Target volume per atom of Fe5NiO8 (R-3m): scan over biaxial strain in the (0001) plane

The question was at which biaxial strain in the (0001) plane the volume per atom of Fe5NiO8 (R-3m) would come to 10.74 Å³, with a tolerance of 0.01 Å³. Calculations with PBE in VASP were used to answer it. Calculations were possible only at -0.5, 0, +0.5 and +1 %, so the search was restricted to these settings.

Starting at +1 %, the calculation returned 10.87 Å³.

So far the value had been too high. It is established that stretching a crystal usually gives it more volume, so 0 % was chosen for the next run, and it gave 10.74 Å³. The value fell within the tolerance around the target of 10.74 Å³, which ended the search.